Films with (110) faces that contain molybdenum: which one has the wanted density of states near the Fermi level

The question is which of 9 films with (110) faces that contain molybdenum has a density of states near the Fermi level of 1.13 states/eV per atom, within 0.02 states/eV per atom. The density of states near the Fermi level is calculated with PBEsol in GPAW 26.7.0, one candidate at a time.

The following values of the mean nearest-neighbour distance were calculated earlier. There is one per candidate.

| candidate | crystal structure | film | mean nearest-neighbour distance (Å) |
|---|---|---|---|
| WMoSi4(110) | P4/mmm | 9.0 Å | 2.5311 |
| WMo(110) | CsCl type | 8.9 Å | 2.6536 |
| Ti2AlMo(110) | Heusler | 6.7 Å | 2.6593 |
| TiMoN(110) | I4_1md | 5.9 Å | 1.9642 |
| CoMoSi(110) | half-Heusler | 5.8 Å | 2.3115 |
| MoSiGe(110) | I4mm | 6.9 Å | 2.5659 |
| AlRu2Mo(110) | Heusler | 4.3 Å | 2.4731 |
| MoC(110) | zinc blende | 14.8 Å | 1.9869 |
| MoN(110) | I4/mmm | 4.0 Å | 1.9554 |

Candidates are chosen with one trend in mind. In earlier results for films with (110) faces that contain molybdenum, those with a larger mean nearest-neighbour distance mostly show a higher density of states near the Fermi level.

1. The search starts with WMoSi4(110). The result is 0.45 states/eV per atom.
2. The value falls short of the target. The search moves to a larger mean nearest-neighbour distance. WMo(110) has 2.6536 Å and gives 0.83 states/eV per atom.
3. The last result is too low. A larger mean nearest-neighbour distance should help, so Ti2AlMo(110) (2.6593 Å) is calculated. It gives 1.12 states/eV per atom.

This crystal is the one that was searched for.